## Which of the crystals that contain sulfur reaches a chosen volume per atom

The task is to find, among 14 crystals that contain sulfur, a crystal with a volume per atom of 29.80 Å³ within 0.60 Å³. We use PET-MAD-S 1.6 in UPET and treat the candidates one by one. Before any calculation, we have the mean atomic mass of every candidate, as follows.

| candidate | mean atomic mass (u) |
|---|---|
| Zn6HgPbS8 (P3m1) | 66 |
| In4Cu4Se7S (Imm2) | 81 |
| NbMoS3 (P2_1/m) | 57 |
| Mg4TeSe2S (P3m1) | 52 |
| Zn4Hg4Te4SeS3 (Pm) | 109 |
| Rb4TeS (R-3m) | 84 |
| Cd3HgTe3S (R3m) | 119 |
| HgSnPb3S5 (I4mm) | 110 |
| TaCu3S4 (P-43m) | 62 |
| Ga2TeS2 (I4/mmm) | 66 |
| AgSbS2 (R-3m) | 73 |
| La2SnS2N2 (P-6m2) | 70 |
| MgBeS4 (P2_1/c) | 27 |
| Hg6TeSe3S2 (Pm) | 136 |

Earlier calculations on crystals that contain sulfur reveal a trend: the crystals with a higher mean atomic mass mostly show a larger volume per atom as well. The search follows this trend. A first calculation, for In4Cu4Se7S, returns 24.12 Å³. This result is too low, so we turn to a crystal with a higher mean atomic mass: Zn4Hg4Te4SeS3, whose mean atomic mass is 109 u. It gives 27.47 Å³. From a linear estimate through the last two points, the target requires a mean atomic mass near 128 u. The nearest remaining candidate is Hg6TeSe3S2, at 136 u, which gives 29.41 Å³. The result meets the target of 29.80 Å³, so this crystal is the one sought.